Which biaxial strain in the (100) plane brings the maximum atomic spin moment of BaMnSb2 (I4/mmm) to 3.79 μB, give or take 0.01 μB? The answer comes from LDA calculations in SIESTA 5.4.2. All structures were first relaxed with PBEsol, and these relaxed structures were used here. At present, the runs are limited to -2.4, -1.2, 0, +1.2 and +2.4 %.

Starting at -2.4 % gives a value of 3.76 μB.

With the first run at an extreme setting and a result below the target, there is no room to go further out. The search continues with -1.2 % and obtains 3.79 μB. Since this lies within the tolerance of the target, no further runs are needed.